The question here is at which biaxial strain in the (11-20) plane the minimum direct gap of Sc2Ge2Te5 (P-3m1) reaches 0.761 eV, within 0.004 eV. Calculations with LDA in CP2K are used to answer it. All calculations start from structures relaxed earlier with r2SCAN+rVV10. Within this work, runs are possible at -1, -0.5, 0, +0.5 and +1 % and at no other settings.

Starting at 0 %, the calculation gives 0.796 eV. The value is too high. Which way to move is not yet known from one run, so +0.5 % is tried next and gives 0.806 eV. Going the other way, the next run is at -0.5 % and gives 0.759 eV. This is within the tolerance, so the search ends here. By interpolation between the runs, the exact value of 0.761 eV corresponds to about -0.473 %.

The table below lists all runs described above, in the order in which they were carried out.

```
strain (%)  minimum direct gap (eV)
0                             0.796
0.5                           0.806
-0.5                          0.759
```